Among 13 point defects in crystals that contain sulfur, a crystal with a change in volume per atom of 1.00 % (tolerance 0.10 %) is sought. Candidates are calculated one after the other with MACE-MPA-0 using MACE.

In the following table, the distance to the site's neighbours known from earlier calculations is shown for each candidate.

```
candidate	crystal structure	defect	mean distance to neighbours (Å)
CdPb3S4	Pmmm	8.33% Sb	2.87
Ti6SeS5	P-6m2	20% Te	2.77
TaCuS2	P6_3mc	V-doped, cell of 32 atoms	2.44
Zr2CS	P6_3/mmc	25% Cl	2.86
InPS4	C2	Si-doped, +0.75% biaxial strain in the (100) plane, cell of 30 atoms	2.13
Ag3AsS4	Pmn2_1	Se-doped, cell of 32 atoms	2.60
Sn5Se3S2	C2/m	Sb-doped, cell of 30 atoms	3.07
Na4Ag4Te2SeS	I4mm	Zn-doped, cell of 24 atoms	3.07
CdZnS2	R3m	Ga-doped, cell of 32 atoms	2.38
Cd2SeS	P3m1	25% Ga	2.53
Ti2SeS	Imm2	12.5% Te	2.66
Mg2ZnS3	Immm	Cu-doped, cell of 30 atoms	2.59
SiGeS4	I-4	Ga-doped, cell of 30 atoms	2.30
```

Among point defects in crystals that contain sulfur, those with a larger distance to the site's neighbours have mostly been found to have a larger change in volume per atom as well. The choice is guided accordingly. Starting with Ti6SeS5 with 20% Te, the result is 6.04 %. As the value lies above the target, Si-doped InPS4 is selected, having a smaller distance to the site's neighbours of 2.13 Å. It gives 0.40 %. A straight line through the last two results puts the target at a distance to the site's neighbours of about 2.20 Å. Of the candidates left, Ga-doped SiGeS4 comes nearest, at 2.30 Å. It gives 0.97 %. This is the crystal that was sought, and the search ends after three runs.